**Adjusting share of As replaced by Sb to obtain a given mean nearest-neighbour distance for Al5As4P (Imm2)**

I want to find the share of As replaced by Sb at which Al5As4P (Imm2) has a mean nearest-neighbour distance of 2.4297 Å, within 0.0060 Å. For this, I run PBEsol calculations in GPAW. The set of settings I can compute is fixed to 0, 25, 50, 75 and 100 %, and no other setting can be checked.

Run 1 is at 25 %. It gives 2.4477 Å.

The value is too high, but I do not yet know the direction. At 0 %, I obtain 2.4264 Å.

The result lies within the tolerance. I end the search after two runs.